The search looks for the shear strain between [100] and [010] that brings the mean nearest-neighbour distance of BiSb3Te5Se (R3m) to 3.005 Å within 0.001 Å, using MACE-MPA-0+D3(BJ) calculations in MACE. Each run must use one of the following settings: 0, +0.75, +1.5 and +2.25 %.

The first run, at 0 %, gives 3.013 Å. The first run used an end of the available range and gave a value above the target. Only settings on one side remain, so +1.5 % is run next. It gives 3.005 Å. This is within the tolerance, so the search ends.